The aim is to find, among 16 films with (10-11) faces, one with an ionisation energy of 6.338 eV ± 0.100 eV. Candidates are calculated one by one with PBEsol in VASP. For each candidate, the mean nearest-neighbour distance from earlier calculations is shown in the table.

| candidate | crystal structure | film | mean nearest-neighbour distance (Å) |
|---|---|---|---|
| Ti2O3(10-11) | R-3c | 4.2 Å | 1.87 |
| Sc2O3(10-11) | R-3c | 8.8 Å | 1.99 |
| BaCd2Sb2(10-11) | – | 7 Å, Ba at the surface | 2.92 |
| CaZn2P2(10-11) | P-3m1 | 6.1 Å | 2.42 |
| Na3Sb(10-11) | P6_3/mmc | 8.3 Å | 3.13 |
| LuInO3(10-11) | R-3 | 9.2 Å | 2.10 |
| GeS2(10-11) | P3_221 | 8.0 Å | 2.20 |
| Al2O3(10-11) | R-3c | 3.9 Å | 1.73 |
| GaSiO3(10-11) | P-31m | 10.1 Å | 1.77 |
| BeF2(10-11) | P6_222 | 6.6 Å | 1.51 |
| AlCoO3(10-11) | R-3 | 7.9 Å | 1.81 |
| Ga2O3(10-11) | R-3c | 4.1 Å | 1.81 |
| Rb2CO3(10-11) | P6_3/mcm | 6.1 Å | 1.76 |
| GeSb2Te2Se2(10-11) | R-3m | 10.6 Å | 2.72 |
| CaCd2Sb2(10-11) | – | 7 Å, Ca at the surface | 2.92 |
| NaNbO3(10-11) | R-3 | 13.3 Å | 1.96 |

The choice is guided by earlier results for films with (10-11) faces. In these, the ionisation energy is mostly lower where the mean nearest-neighbour distance is larger. The first candidate is GeSb2Te2Se2(10-11). Its ionisation energy comes out at 4.512 eV. The value is below the target, so we pick a smaller mean nearest-neighbour distance. GeS2(10-11) has 2.20 Å and gives 6.279 eV. This meets the target. GeS2(10-11) gives 6.279 eV. The search took two runs.